To find the biaxial strain in the (010) plane at which MgAl2S4 (Pnma) has a minimum direct gap of 3.02 eV (within 0.01 eV), I ran a series of PBEsol calculations in CP2K 2026.2. Please keep in mind that only 0, +0.75, +1.5 and +2.25 % can be computed. Intermediate settings are not accessible.

At +1.5 %, the calculation gives 2.93 eV. The value is below the target. Since one point does not indicate the direction, I tried +2.25 % next, which gave 2.84 eV. Linearly, the target would be reached at about +0.75 %. The nearest setting available is +0.75 %, and it yields 3.00 eV. Since the previous step helped but did not suffice, 0 % was tried next and gave 3.02 eV. This meets the target within the tolerance. The search is complete after four runs.